## Screening films with (110) faces for a target electron affinity

Goal: one of 8 films with (110) faces with an electron affinity of 4.205 eV, within 0.100 eV. Candidates are calculated singly with HSEsol in VASP. The geometries come from a prior relaxation carried out with PBE. Earlier calculations provide the band gap for all candidates, as follows.

| candidate | crystal structure | film | band gap (eV) |
|---|---|---|---|
| InN(110) | zinc blende | 7.1 Å | 1.278 |
| AlP(110) | zinc blende | 7.8 Å | 2.111 |
| MgO(110) | rock salt | 18.0 Å | 3.521 |
| CsH(110) | CsCl type | 10.9 Å | 2.708 |
| GaCuS2(110) | I-42d | 7.6 Å | 2.494 |
| Ge6P2N4O3(110) | – | 9 Å, P at the surface | 1.208 |
| LiGaTe2(110) | I-42d | 9.1 Å | 2.552 |
| CsKI2(110) | – | 11 Å, K at the surface | 4.230 |

In earlier results for films with (110) faces, the electron affinity mostly went down when the band gap went up. This guides the search. My first run is for InN(110), and the result is 4.733 eV. Too high, so I move to a larger band gap and pick AlP(110) (2.111 eV). The result is 4.180 eV. With this crystal the search is complete after two runs.